## A search over volume per atom for a target band gap of BeTe (zinc blende)

Using B3LYP in VASP, we look for the volume per atom at which the band gap of BeTe (zinc blende) comes to 3.37 eV, with a tolerance of 0.01 eV. Our runs are limited to the settings 19.979, 21.254, 21.679, 22.104 and 22.529 Å³.

We start at 21.679 Å³ and obtain 3.28 eV.

Because the result is too low and one run gives no direction, we add a run at 22.104 Å³, which yields 3.33 eV.

A linear estimate from the last two points puts the target at about 22.44 Å³. The closest setting available is 22.529 Å³, and it yields 3.37 eV.

The search stops here, with three runs in total, because this value matches 3.37 eV closely enough.